### Screening crystals that contain oxygen for band gap

To find which of 10 crystals that contain oxygen has a band gap of 1.11 eV within 0.10 eV, candidates are calculated singly with PBE+D3(BJ) in GPAW. The crystal structures were relaxed beforehand with PBE. Below, each candidate is listed with its known mean atomic mass.

```
candidate,structure,mean atomic mass (u)
Si2GeO6,C222,24.98
SnO2,I4/m,50.24
KLaSn2O6,P4/mmm,51.14
GaInBi2O6,R3,69.85
ZnCdO2,R3m,52.45
Mg5ZnO6,C2/m,23.57
In2O3,Pbcn,55.53
BAsO4,I-4,24.95
LiAgI2O6,P3,46.46
AlGaN2O8,C2,21.06
```

The choice among crystals that contain oxygen is guided by earlier results. Within crystals that contain oxygen, a higher mean atomic mass mostly comes with a smaller band gap.

The search starts with LiAgI2O6, which gives 1.99 eV. The result exceeds the target. In2O3, whose mean atomic mass is higher at 55.53 u, follows and gives 0.76 eV. The last two results, joined by a straight line, point to a mean atomic mass of about 52.95 u. ZnCdO2, at 52.45 u, is the closest left and gives 0.00 eV. Against expectation, ZnCdO2 gives a value further from the target. The mean atomic mass is not the whole story, and further candidates follow. With the value too low, the next candidate is SnO2, with a lower mean atomic mass (50.24 u). It yields 1.72 eV. The target lies below this value, so KLaSn2O6, at a higher mean atomic mass of 51.14 u, is calculated next: 1.17 eV. The search ends with this crystal, which meets the target of 1.11 eV after five runs.